## Finding the pressure that gives Si3N4 (P6_3/m) its target density

At which pressure does the density of Si3N4 (P6_3/m) hit 3.31 g/cm³, within 0.01 g/cm³? We find out by running PET-MAD-S 1.6 calculations in UPET 0.3.1. For this study, runs are limited to 0, 4, 8 and 16 GPa, with nothing in between.

Starting point: 0 GPa, which gives 3.20 g/cm³. So far the result is too low. We know that pressure raises the density, so that points to 4 GPa as the next setting. It gives 3.26 g/cm³. A straight line through the last two runs reaches the target at about 7.3 GPa. The nearest available setting is 8 GPa, which gives 3.31 g/cm³. That is inside the tolerance, so the search stops here after three runs.